## Finding the biaxial strain in the (001) plane at which Hf4TeSe6S (Pm) reaches the wanted density

To see where the density of Hf4TeSe6S (Pm) comes to 7.3 g/cm³ within 0.1 g/cm³, I varied the biaxial strain in the (001) plane and calculated each case with PBE+D3(BJ) in VASP. I can't choose the setting freely. The runs can be done at -1.2, 0, +1.2 and +2.4 % and at no other values.

The first calculation was at 0 %. It came out at 7.6 g/cm³.

The value so far was too high. Since stretching a crystal usually lowers its density, I knew which side to go to, and the next run at +2.4 % gave 7.3 g/cm³. Close enough to the target, so I stopped here.